The question is which of 11 crystals that contain selenium has a minimum direct gap of 1.38 eV, within 0.04 eV. I calculated candidates one at a time using revPBE in GPAW 26.7.0. I used structures that had already been relaxed with PBE. The table below lists the mean atomic mass of each candidate, which was already known.

```
candidate   structure  mean atomic mass (u)
GaTlTeSe           C2                120.17
Pb5Te2Se3        C2/m                152.81
Zn3CdSe2S2       P3m1                 66.33
Y2MgSe4        spinel                 74.00
Al2CdSe4       spinel                 68.89
SnSe2           Fd-3m                 92.22
Y2Se2S          P-6m2                 73.56
Y2CdSe4        spinel                 86.59
Li6Hf2Se7        C2/c                 63.43
Pb2SeS           R-3m                131.36
MgPbSeS          Pmm2                 85.63
```

Among crystals that contain selenium, a higher mean atomic mass has mostly gone with a smaller minimum direct gap in earlier results, so I let that guide which candidate to try.

For Pb5Te2Se3, the first one I calculated, the minimum direct gap is 0.69 eV.

To bring the value up I chose GaTlTeSe, with a lower mean atomic mass (120.17 u). It gives 0.54 eV.

GaTlTeSe broke the rule of thumb, moving away from the target, so mean atomic mass is only a rough guide. The search continued. To bring the value up I chose Al2CdSe4, with a lower mean atomic mass (68.89 u). It gives 1.38 eV.

That matches the target of 1.38 eV within the tolerance, so this crystal is the one, found after three runs.